**Search over biaxial strain in the (11-20) plane for a set static permittivity in La2O3 (P-3m1)**

Calculations with PBEsol, run in VASP 6.6.1, are used to find the biaxial strain in the (11-20) plane at which La2O3 (P-3m1) has a static permittivity of 27.25 to within 0.20. Only the following settings can be calculated: -2, -1, 0, +1 and +2 %.

A first run at −2 % yields 24.57.

Too low at the first, end-of-range setting. That leaves settings on one side only. The next, −1 %, gives 25.25.

The straight line through the two most recent runs meets the target at about +1.9 %. At +2 %, the nearest setting, the result is 28.97.

A linear estimate from the last two runs puts the target near +0.6 %. The closest setting available, +1 %, gives 27.39.

That is close enough to 27.25, and the search finishes here.